## Picking a crystal by formation energy from crystals of four elements

Aim: find which of 14 crystals of four elements reaches a formation energy of -1.948 eV/atom, give or take 0.070 eV/atom. Method r2SCAN, program unnamed, one crystal at a time. I collect the mean nearest-neighbour distance of each candidate from earlier calculations in the table below.

```
candidate    structure  mean nearest-neighbour distance (Å)
ZrTiW2N4         I-4m2                                 2.15
NbVCS              R3m                                 2.23
MgCd2HgSe4       I-42m                                 2.61
AlGaIn2As4         R3m                                 2.50
AlCuSeS     I2_12_12_1                                 2.31
In2CuSbSe2       I-4m2                                 2.58
AlAgPtRu         F-43m                                 2.68
ZrSiN2O           P2_1                                 1.74
HfSnPb2O6         C2/m                                 2.18
PdPt3SiGe3          Pm                                 2.46
Ti2TaC2N         P-3m1                                 2.16
GaPb2SbO6       P4/mmm                                 2.11
Zr2Cr2ReW         C2/m                                 2.73
SiSn3Se7S           P1                                 2.40
```

My choice follows earlier results for crystals of four elements, in which a larger mean nearest-neighbour distance mostly came with a higher formation energy.

Run 1 is MgCd2HgSe4, giving -0.806 eV/atom. The result is too high. Next is ZrTiW2N4, with a mean nearest-neighbour distance of 2.15 Å, which is smaller. It gives -0.870 eV/atom. Since the value is too high, I pick ZrSiN2O, whose mean nearest-neighbour distance is smaller at 1.74 Å. Result: -1.952 eV/atom. This is the crystal I was looking for, and the search ends after three runs.